The aim is to identify, among 11 crystals of space group R3, one with a minimum optical phonon frequency of 83.27 cm⁻¹ within 4.00 cm⁻¹, and to this end the candidates are calculated one at a time with r2SCAN in VASP.

The table below gives the volume per atom of the candidates, taken from earlier calculations.

```
candidate   volume per atom (Å³)
TiPbBi2O6                  14.94
Co3NiSi4                   10.64
Si7Sn                      19.71
Si7Ge                      18.45
Co3PdSi4                   11.39
Ag3SI                      23.58
Ag3SCl                     21.56
Co3IrSi3Ge                 11.65
Co3PtSi4                   11.48
Ag3SBr                     22.36
Co3IrSi4                   11.32
```

The choice of candidates is guided by earlier results for crystals of space group R3, in which the minimum optical phonon frequency is mostly lower where the volume per atom is larger. The search begins with Co3PtSi4, whose minimum optical phonon frequency comes out as 119.29 cm⁻¹. The result lies above the target, so the next candidate should have a larger volume per atom. This is TiPbBi2O6, whose volume per atom is 14.94 Å³, and it yields 83.07 cm⁻¹. It follows that this is the crystal being looked for, found after two runs.